Finding the right biaxial strain in the (001) plane for a target in-plane stress of TaNb3As2P2 (Cm)

For TaNb3As2P2 (Cm), which biaxial strain in the (001) plane brings the in-plane stress to 5.29 GPa, give or take 0.60 GPa? We find out by running PBEsol in GPAW. Only the settings -2, -1, +1 and +2 % can actually be computed here.

The first run, at -2 %, gives -6.08 GPa. The current value is too low. From physics, more stretching needs more tensile stress, so the search moves on to +1 %. The result is 2.85 GPa. From a linear estimate, the target should lie near +1.8 %. The closest setting available is +2 %, giving 5.52 GPa. This lands close enough to 5.29 GPa, and we stop.